At which pressure does the density of Cs2GaAgCl6 (P4/mmm) come to 4.445 g/cm³, to within 0.020 g/cm³? Calculations with PBEsol in VASP 6.6.1 are used to find out. Permitted settings for the runs: 0, 1, 2, 3 and 4 GPa.

The search starts at 0 GPa, with a result of 4.110 g/cm³. The current result is too low. Since pressure raises the density, the next run uses 1 GPa, on the side this indicates. It gives 4.240 g/cm³.

A straight line through the last two runs reaches the target at about 2.6 GPa. The nearest available setting is 3 GPa, which gives 4.448 g/cm³. The result is within the tolerance, so no further runs are needed. Total: three runs.